## The effective electron mass of crystals of space group Cm that contain sulfur and a search for a chosen value

I tried to identify which of 12 crystals of space group Cm that contain sulfur has an effective electron mass matching 0.10 mₑ within 0.01 mₑ. For this I ran LDA calculations in SIESTA 5.4.2, one candidate at a time. The crystal structures used here had already been relaxed with r2SCAN.

For each candidate, the band gap is known from earlier calculations, as shown in the following table.

```
candidate	band gap (eV)
Mg2SeS	2.8
Al3InS6	1.1
Cd6Te4SeS	0.4
MgCd4Te4S	0.8
Cd6Te3SeS2	0.3
Cd6TeSeS4	0.3
Mg6Se5S	2.6
Zn6Se5S	1.4
Zn2SeS	1.7
Cd2SeS	0.7
Cd6SeS5	0.8
NaGaHg2Se3S	0.4
```

My choice was guided by a trend in earlier results for crystals of space group Cm that contain sulfur: those with a larger band gap mostly also have a larger effective electron mass. The first candidate I calculated was Zn2SeS, and its effective electron mass came out as 0.13 mₑ. Because the result was too high, I looked for a smaller band gap and chose Zn6Se5S at 1.4 eV. I got 0.10 mₑ. That meets the target of 0.10 mₑ within the tolerance, so this is the crystal I wanted, found after two runs.